## Search for a target mean nearest-neighbour distance in a set of crystals that contain carbon

Among 15 crystals that contain carbon, a crystal with a mean nearest-neighbour distance of 2.06 Å, within 0.01 Å, is sought. The candidates are calculated individually with PBEsol in VASP. The candidates and their mean atomic mass, which is already known, are given below.

```
candidate           mean atomic mass (u)
TiMoC2 (R-3m)                      41.96
GePb3C2 (Imm2)                    119.71
Ta3Nb3C2N (P3)                     95.51
VMo3C2 (Pc)                        60.47
Ti4CN (I-4m2)                      36.25
MoSi2C3 (P3m1)                     31.36
Hf3Ti3C4 (P3m1)                    72.71
NbTlC2 (P6_3mc)                    80.33
Si4Ge2SnC3 (R3m)                   41.23
AlAg2BC2 (P-6m2)                   46.26
Al8Sn3C3 (C2/m)                    43.43
TaV2Si3C6 (P3m1)                   36.60
Ti2Ta2Nb2C3 (C2/m)                 75.50
Hf4VC5 (I4/mmm)                    82.50
HfTa6NbC4 (Cm)                    117.09
```

For crystals that contain carbon, previous results indicate that the mean nearest-neighbour distance is mostly larger where the mean atomic mass is higher. The choice of candidates is guided accordingly.

1. The first candidate is TaV2Si3C6, with a mean nearest-neighbour distance of 1.92 Å.
2. Since the value falls short of the target, the next candidate has a higher mean atomic mass. This is Hf3Ti3C4 (72.71 u), which yields 2.15 Å.
3. A linear estimate places the target at a mean atomic mass of about 58.58 u. The closest remaining choice, VMo3C2 with 60.47 u, returns 2.05 Å.

Since the value is sufficiently close to the target of 2.06 Å, this is the crystal that was being looked for. The search required three runs.